**Setting the strain along [001] under uniaxial stress to match a wanted uniaxial stress for ZnTe (zinc blende)**

This search looks for the strain along [001] under uniaxial stress that brings the uniaxial stress of ZnTe (zinc blende) to 0.28 GPa within 0.06 GPa, using GPAW with RPBE. Only the following settings are available for runs: -1.6, -0.8, +0.8 and +1.6 %.

To begin, we calculate at −0.8 %. The result is −0.31 GPa. The result so far is too low. Since more stretching needs more tensile stress, the next run moves to +1.6 %, which gives 0.63 GPa.

From the last two runs, a linear estimate lands at about +0.71 %. The closest setting we have is +0.8 %. There the value is 0.31 GPa. Since the value is within the tolerance, the workflow stops at this point.